At which strain along [11-20] under uniaxial stress does the volume per atom of Ga2In2Sb3P (R3m) come to 29.850 Å³, within 0.030 Å³? r2SCAN+D4 calculations in the unnamed plane-wave code were used to find out. Only the settings 0, +1.5, +3 and +4.5 % were available for runs.

Run one was done at 0 % and gave 29.314 Å³.

Because stretching a crystal usually gives it more volume, and because the value so far was too low, the search continued with +1.5 %. This run gave 29.508 Å³.

A straight line through the last two runs reached the target at about +4.1 %. The nearest available setting was +4.5 %, which gave 29.867 Å³.

This was within the tolerance, and the search ended after three runs.